At which pressure does the band gap of CuCrO2 (C2/m) reach 0.85 eV, within 0.02 eV? Calculations with PBEsol in VASP should answer this. Keep in mind that runs are restricted to 0, 5, 10 and 20 GPa.

Run one is at 0 GPa and yields 1.17 eV.

Too high on the first run, at the edge of the range. Only one direction is left to search. With 5 GPa, the result is 1.10 eV.

A straight line through the last two runs reaches the target at about 22.9 GPa. The nearest available setting is 20 GPa, which gives 0.84 eV.

Good enough. The search is finished.

Below is a summary of the runs, in the sequence they were carried out.

| pressure (GPa) | band gap (eV) |
|---|---|
| 0 | 1.17 |
| 5 | 1.10 |
| 20 | 0.84 |